At which pressure does the lattice parameter c of AlCuPt (Imma) come to 6.6298 Å, within 0.0050 Å? We determine this with PET-OMat-S in UPET. Calculations are possible at 0, 2.5, 5 and 10 GPa and at no intermediate or further settings.

The first run, at 0 GPa, gives 6.6895 Å.

The current result is too high. It is known that pressure usually shortens the lattice parameters. The search accordingly steps to 5 GPa, where the value becomes 6.6314 Å. The result meets the target within the tolerance, and the search stops after two runs.